The aim of this search is to find the biaxial strain in the (0001) plane at which the mean nearest-neighbour distance of Ga4C (R-3m) reaches 2.0777 Å, within 0.0006 Å. Each run is a MACE-MPA-0 calculation in MACE. Runs are available only at the following settings: -1, -0.5, 0, +0.5 and +1 %.

The starting point is 0 %, and the result there is 2.0816 Å.

Because stretching a crystal usually moves its atoms apart, and the value so far is too high, the workflow moves to -1 %. This run gives 2.0758 Å.

A linear estimate from the last two results places the target near -0.67 %. The next run is therefore at -0.5 %, the closest setting available, and it gives 2.0788 Å.

The search ends without a setting inside the tolerance. Between -1 % and -0.5 %, two adjacent settings, the result passes through 2.0777 Å, yet neither run is close enough. The nearer one is -0.5 %, giving 2.0788 Å, and a linear estimate puts the target at roughly -0.68 %.